The task is to identify, among 11 crystals that contain cadmium, a crystal whose maximum zone-centre phonon frequency without LO shift equals 178.00 cm⁻¹ within 8.00 cm⁻¹. Calculations are performed with r2SCAN in GPAW 26.7.0 for one candidate at a time.

For each candidate, the mean nearest-neighbour distance is already known from previous calculations, as the table shows.

| candidate | mean nearest-neighbour distance (Å) |
|---|---|
| SrCd2As2 (P-3m1) | 2.82 |
| LiCdAg2 (Heusler) | 2.83 |
| MgCdHgTe3 (P3m1) | 2.82 |
| NaCdSb (Pnma) | 2.99 |
| CsCdCl3 (cubic perovskite) | 2.84 |
| Cd2Si (antifluorite) | 2.78 |
| NaAlCd2Te4 (I-42m) | 2.73 |
| CdAg2SiS4 (I-42m) | 2.30 |
| Li2CdIr (F-43m) | 2.71 |
| Hf2Cd (I4/mmm) | 3.06 |
| ZrCd3 (Cu3Au type) | 3.10 |

In earlier results for crystals that contain cadmium, those with a larger mean nearest-neighbour distance have mostly shown a lower maximum zone-centre phonon frequency without LO shift, and the selection of candidates relies on this.

The first candidate is LiCdAg2, for which the maximum zone-centre phonon frequency without LO shift comes out as 299.28 cm⁻¹.

Because the last result is too high, we move to ZrCd3, whose mean nearest-neighbour distance of 3.10 Å is larger. The calculation yields 172.62 cm⁻¹.

This lies within the tolerance around the target of 178.00 cm⁻¹, so this crystal is the one sought, found after two runs.